**Finding the thickness of a film with (11-20) faces that gives MgCdSeS (P3m1) the wanted band gap**

At which thickness of a film with (11-20) faces does the band gap of MgCdSeS (P3m1) come to 2.476 eV, within 0.020 eV? We answer this with r2SCAN calculations in GPAW. The settings we can compute are limited to 6.2, 8.3, 10.4 and 12.5 Å.

Our first run is at 8.3 Å and gives 2.646 eV.

The value is too high. With a single run we cannot yet tell the direction, so the next run is at 10.4 Å, which gives 2.464 eV.

That is inside the tolerance for a target of 2.476 eV, so we stop after two runs.